For Sn4PbSe5 (I4/mmm), the density depends on the strain along [100] under uniaxial stress. Using PBE in CP2K, we search for the strain along [100] under uniaxial stress that gives 6.185 g/cm³, within 0.006 g/cm³. Consider only -2.4, -1.2, 0, +1.2 and +2.4 %, since runs at any other setting are not possible here.

A first calculation at 0 % gives 6.243 g/cm³. The value so far is too high. Since stretching a crystal usually lowers its density, the next setting is +1.2 %. It gives 6.212 g/cm³.

A straight line through the last two runs reaches the target at about +2.2 %. The nearest available setting is +2.4 %, which gives 6.189 g/cm³. This meets the target of 6.185 g/cm³ within the tolerance. The search ends after three runs.

All runs are tabulated below in the order performed.

| strain (%) | density (g/cm³) |
|---|---|
| 0 | 6.243 |
| 1.2 | 6.212 |
| 2.4 | 6.189 |